Which of 13 crystals that contain tellurium has a minimum direct gap of 0.706 eV, within 0.020 eV? The minimum direct gap is calculated with rev-vdW-DF2 in VASP 6.6.1, one candidate at a time. For reference, the volume per atom of each candidate, known from previous calculations, is tabulated here.

| candidate | volume per atom (Å³) |
|---|---|
| FeTe2C2N2 (C2/m) | 18.29 |
| Ge4TeSe3 (Cmc2_1) | 24.89 |
| Te2C (Cmce) | 32.27 |
| WTeSe (R3m) | 23.03 |
| W2Mo2Te6SeS (Pm) | 24.04 |
| InGeTe3 (P-31m) | 31.92 |
| WMoTe3S (Imm2) | 23.62 |
| As2TeO2 (R3m) | 17.07 |
| InSiTe3 (P-31m) | 31.18 |
| Sc2GeSb2Te7 (P3m1) | 30.26 |
| Ge4SnTe2S3 (R3m) | 24.11 |
| Sn2BiSb3Te8 (Pm) | 33.05 |
| Bi6Te3Se4S2 (Cm) | 30.22 |

For crystals that contain tellurium, a larger volume per atom has mostly been found together with a smaller minimum direct gap in earlier results. The next candidate was selected on this basis.

Starting with WTeSe, a minimum direct gap of 1.373 eV is obtained.

Since the result is too high, Sn2BiSb3Te8 follows, its volume per atom being larger at 33.05 Å³. It gives 0.151 eV.

The target corresponds, by a straight line through the two latest results, to a volume per atom of about 28.50 Å³. Bi6Te3Se4S2 is closest at 30.22 Å³. It gives 0.696 eV.

This crystal is the one sought, and the search ends here.